Tuning the lattice parameter c of AuPd5Sn2 (Amm2) by adjusting the pressure

The aim here is to find the pressure at which AuPd5Sn2 (Amm2) has a lattice parameter c of 9.6183 Å, give or take 0.0060 Å, using calculations with SevenNet-0 in SevenNet 0.13.0. Any answer has to come from a short list, since runs are available at 0, 4, 8 and 12 GPa and nowhere in between.

At 0 GPa, the starting point, the result is 9.7450 Å. At this point the value is too high. It is well established that pressure usually shortens the lattice parameters, so 4 GPa is the sensible next step. It gives 9.7111 Å.

The linear estimate from the two latest runs is about 14.9 GPa. Running at 12 GPa, the nearest possible setting, gives 9.6202 Å. That lies within the tolerance, and no further runs are needed.

For reference, all the runs are gathered in the table that follows, in the order they were made.

| pressure (GPa) | c (Å) |
|---|---|
| 0 | 9.7450 |
| 4 | 9.7111 |
| 12 | 9.6202 |